Finding the volume per atom at which PbS (CsCl type) reaches a target pressure

We sought the volume per atom at which the pressure of PbS (CsCl type) reaches −0.5 GPa, within 0.4 GPa, using r2SCAN calculations in VASP 6.6.1. Only the settings 22.01, 22.577, 22.924, 23.297, 23.411, 23.898, 24.388, 24.738, 25.362, 25.459 and 25.85 Å³ are accessible in the present set of runs.

A first calculation at 23.898 Å³ results in 0.5 GPa.

At this stage the result was too high. It is known that a smaller volume means a higher pressure, so 24.388 Å³ was chosen next, giving −0.7 GPa. The result agrees with the target of −0.5 GPa within the tolerance, so the search stopped here.